The share of Cl replaced by Br that gives Mn2As3P2Cl3 (P31m) a chosen mean nearest-neighbour distance

At what share of Cl replaced by Br does the mean nearest-neighbour distance of Mn2As3P2Cl3 (P31m) come to 2.4552 Å, within a tolerance of 0.0040 Å? Calculations with rev-vdW-DF2 in VASP 6.6.1 are used to find out. For this question the available runs cover 0, 33.3, 66.7 and 100 % only.

Starting at 100 %, the calculation gives 2.5035 Å. Too high at the extreme setting, so the next run moves inward. At 66.7 % the result is 2.4525 Å. This result lies within the tolerance, and the search ends. By interpolation, a setting of about 68.5 % would give exactly 2.4552 Å.